Tuning the mean nearest-neighbour distance of SnPb2Se2S (Immm) by strain along [100] under uniaxial stress

I wanted to find the strain along [100] under uniaxial stress at which SnPb2Se2S (Immm) had a mean nearest-neighbour distance of 2.9446 Å, to within 0.0010 Å, and ran PBEsol calculations in GPAW to find it. Only the settings -1.5, -0.75, 0, +0.75 and +1.5 % were available for runs, so I could not check anything in between.

I started at 0 %, which gave 2.9493 Å. With the result too high, I used the fact that stretching a crystal usually moves its atoms apart to pick the side of the next step. -1.5 % gave 2.9399 Å. From a linear estimate based on the last two runs, the target lay at about -0.75 %. I used -0.75 %, the nearest setting available, and got 2.9445 Å. That matched the target of 2.9446 Å within the tolerance, so I stopped.

All runs mentioned so far are collected below in the order they were carried out.

```
strain (%)  mean nearest-neighbour distance (Å)
0                                        2.9493
-1.5                                     2.9399
-0.75                                    2.9445
```